I used PBEsol in the unnamed code to find which of 10 crystals that contain tellurium reaches an isotopically pure lattice thermal conductivity at 300 K of 8.09 W/(m K). The tolerance was 0.30 W/(m K), and each run covered one candidate. I looked up the transverse speed of sound for each candidate in earlier calculations. The table below lists them.

| candidate | structure | transverse speed of sound (km/s) |
|---|---|---|
| SnPb3Te4 | C2/m | 1.89 |
| ZnCd3Te2Se2 | P3m1 | 1.69 |
| MgHg2Te3 | P3m1 | 1.39 |
| CdPb3Te2Se2 | R3m | 1.59 |
| Zn3Te2S | P3m1 | 2.19 |
| Pb8Te4SeS3 | R-3m | 1.88 |
| Zn5Cd2Te6S | R3m | 1.87 |
| CdTe | zinc blende | 1.56 |
| AlAgHg2Te4 | I-42m | 1.52 |
| Zn5TeSeS3 | R3m | 2.49 |

Earlier results for crystals that contain tellurium show that those with a higher transverse speed of sound mostly have a higher isotopically pure lattice thermal conductivity at 300 K. I used that to choose among the candidates.

The first candidate is MgHg2Te3. Its isotopically pure lattice thermal conductivity at 300 K comes out as 1.72 W/(m K).

The value is too low. Next came Zn3Te2S, with a higher transverse speed of sound of 2.19 km/s. That gives 7.89 W/(m K).

That settles it, after two runs in total.